Among 9 crystals of space group P4/mmm, the crystal with a shear modulus of 29 GPa, within 3 GPa, was searched for by calculating candidates individually with PBEsol in VASP. Earlier calculations provide the mean nearest-neighbour distance of each candidate. These are collected in the following table.

```
candidate,mean nearest-neighbour distance (Å)
Hg4TeSe2S,2.73
ZrPbSeO2,2.37
LiSb,3.09
WSiGe,2.63
Ba2SO,3.00
CsNaCl2,3.24
Ti2AlCu,2.71
TiSnPb2O6,2.13
CdPtS2,2.58
```

Among crystals of space group P4/mmm, earlier results show that a larger mean nearest-neighbour distance generally goes with a lower shear modulus. This trend guided the choice of candidates.

We began with CdPtS2, for which the shear modulus was calculated to be 40 GPa.

With the result above the target, the search moved to Ti2AlCu, whose mean nearest-neighbour distance is larger at 2.71 Å, and obtained 64 GPa.

The calculation for Ti2AlCu moved the result in the wrong direction, showing that other factors besides the mean nearest-neighbour distance play a part. The search went on. To lower the value, a candidate with a larger mean nearest-neighbour distance was selected. Ba2SO, with 3.00 Å, gave 30 GPa.

As the value lies within the tolerance, this is the crystal sought, found after three runs.